Question: what share of Sn replaced by C gives Si5Sn (P3m1) a lattice parameter a of 3.72 Å, within 0.02 Å? The runs below use PBE as implemented in the unnamed plane-wave code. Available settings: 0, 25, 50, 75 and 100 %. Calculations at other settings are not possible.

Starting at 0 %, I get 4.00 Å. My first run used the setting at one end of the range, and its result came out too high. That leaves only settings on one side, so I ran 50 % next, which gives 3.80 Å. The linear estimate from the last two runs is about 70 %. I run the closest setting, 75 %, and get 3.73 Å. This result lies within the tolerance of the target, and I stop after three runs.